We looked for a minimum optical phonon frequency of 69.47 cm⁻¹, within 1.00 cm⁻¹, among 8 crystals of space group P3m1. One candidate at a time was calculated with LDA in CP2K 2026.2.

For each candidate, the mean nearest-neighbour distance has been calculated previously. The values are collected below.

| candidate | mean nearest-neighbour distance (Å) |
|---|---|
| Si2Ge2SnC | 2.204 |
| Cd2AsI | 2.646 |
| Si5Sn | 2.362 |
| Si5Pb | 2.369 |
| Ga4SbAs2P | 2.426 |
| Si5Ge | 2.338 |
| In3AsPN | 2.362 |
| AlIn2As3 | 2.522 |

Earlier results for crystals of space group P3m1 show that those with a larger mean nearest-neighbour distance mostly have a lower minimum optical phonon frequency. This trend guides the choice of candidates.

1. The first candidate was Ga4SbAs2P, with a minimum optical phonon frequency of 42.28 cm⁻¹.
2. To raise the result, the next candidate needed a smaller mean nearest-neighbour distance. Si5Ge, with 2.338 Å, gave 60.18 cm⁻¹.
3. The last result fell short of the target. We therefore moved to a smaller mean nearest-neighbour distance and calculated Si2Ge2SnC (2.204 Å), obtaining 70.12 cm⁻¹.

It is therefore the crystal that was looked for. The search required three runs.